We searched for the biaxial strain in the (001) plane at which Si2Ge (I-4m2) had a density of 3.40 g/cm³, allowing a deviation of 0.01 g/cm³. All runs used PBEsol in VASP 6.6.1. We could only run calculations at -1, -0.5, 0, +0.5 and +1 %, so we limited the search to these settings.

The first run, at 0 %, gave 3.42 g/cm³. At this point the value was too high. We knew that stretching a crystal usually lowers its density, so we chose +1 % as the next setting, on the side that this pointed to. It gave 3.38 g/cm³.

From the last two points, a straight line gave about +0.50 % for the target. The nearest available setting was +0.5 %. It gave 3.40 g/cm³. That was close enough, and the search ended here.